The search covers 9 crystals that contain barium. Its aim is a mean nearest-neighbour distance of 2.91 Å, within 0.01 Å. Each step is one calculation with PET-MAD-S 1.6 in UPET 0.3.1.

The following table lists each candidate with its mean atomic mass.

| candidate | structure | mean atomic mass (u) |
|---|---|---|
| Ba2Se3S | P1 | 90.61 |
| Ba2SiGe3 | Imm2 | 86.77 |
| BaCuO2 | P4/mmm | 58.22 |
| BaS | rock salt | 84.70 |
| BaZrSe3 | P6_3/mmc | 93.09 |
| BaSrO2 | R-3m | 64.24 |
| Ba3Ge4 | Cmmm | 100.36 |
| BaHfBiP | R3m | 138.94 |
| BaGe2 | I4_1/amd | 94.20 |

This search draws on earlier results for crystals that contain barium. In those, the mean nearest-neighbour distance was mostly larger when the mean atomic mass was higher. The next candidate is chosen accordingly. The search starts with Ba2SiGe3. The result is 2.74 Å. The value is too low. The search moves to a higher mean atomic mass. For Ba3Ge4, with 100.36 u, the result is 2.91 Å. This result meets the target of 2.91 Å. The search ends with this crystal.